I searched for the pressure that gave Zr2HfTiO8 (P-4m2) a density of 6.97 g/cm³ within 0.03 g/cm³, calculating each setting with r2SCAN in the unnamed plane-wave code. The set of settings open to calculation was 0, 4, 8 and 16 GPa, and nothing else.

The starting point was 0 GPa, and the run there gave 6.82 g/cm³.

The result so far was too low, and pressure raises the density. That pointed to 4 GPa as the next setting, which gave 6.96 g/cm³.

Since that was close enough to 6.97 g/cm³, no further runs were needed.